Calculations with PBEsol in the unnamed code search 8 crystals of space group R3m for a c/a ratio of 1.33, within 0.30, one candidate at a time. The following table gives the known mean atomic mass of all candidates.

```
candidate  mean atomic mass (u)
CsGeI3                    117.2
GeTe                      100.1
ZnS                        48.7
CrAgS2                     56.0
InGaZnO4                   44.8
BaTiO3                     46.6
AlZnInO4                   38.7
Zn3InGaO6                  43.3
```

For crystals of space group R3m, earlier results link a higher mean atomic mass to a smaller c/a ratio in most cases, and the search relies on this link.

1. For the first candidate, InGaZnO4, the calculation gives 7.77.
2. The value lies above the target, and GeTe, with a higher mean atomic mass of 100.1 u, comes next. The calculation yields 2.51.
3. A linear estimate calls for a mean atomic mass of about 112.5 u. The nearest candidate still untried is CsGeI3, at 117.2 u, and its result is 1.25.

This matches the target of 1.33, and the search stops after three runs.